The task is to find, among 11 crystals of space group Pnma, a crystal with a density of 2.78 g/cm³ within 0.10 g/cm³. We use r2SCAN+D3(BJ) in GPAW and treat the candidates one by one. The table below gives the known mean atomic mass of each candidate.

| candidate | mean atomic mass (u) |
|---|---|
| AsSI | 77.96 |
| ScHO2 | 19.49 |
| SbSeI | 109.21 |
| BiSI | 122.65 |
| BiSCl | 92.16 |
| HgO | 108.29 |
| BaI2 | 130.38 |
| BiSeI | 138.28 |
| BaCl2 | 69.41 |
| SbSI | 93.57 |
| SeC | 45.49 |

Earlier results for crystals of space group Pnma show that those with a higher mean atomic mass mostly have a higher density. This guides the choice of candidates.

We take AsSI first and obtain a density of 4.71 g/cm³. Too high a value calls for a lower mean atomic mass. With 45.49 u, SeC fits, and its calculation yields 2.85 g/cm³. This crystal matches the target 2.78 g/cm³ and ends the search after two runs.